### A search over the biaxial strain in the (001) plane for a chosen band gap of Na2LiS3 (Amm2)

The question here is which biaxial strain in the (001) plane brings the band gap of Na2LiS3 (Amm2) to 0.883 eV within 0.005 eV, and we address it with r2SCAN in VASP. All structures had previously been relaxed with PBEsol, a different method from the one used for the properties. Runs were possible at -2, -1, 0, +1 and +2 % and at no other settings, which limits the question to these points.

The first run, at -2 %, gives 0.789 eV. With the first run at a limit of the range and its value too low, the search could move in one direction only. It turned next to -1 %, and the result was 0.849 eV. Drawing a straight line through the last two results places the target near -0.4 %. The run at 0 %, the nearest possible setting, gives 0.883 eV. This lies within the tolerance, so the search ends here.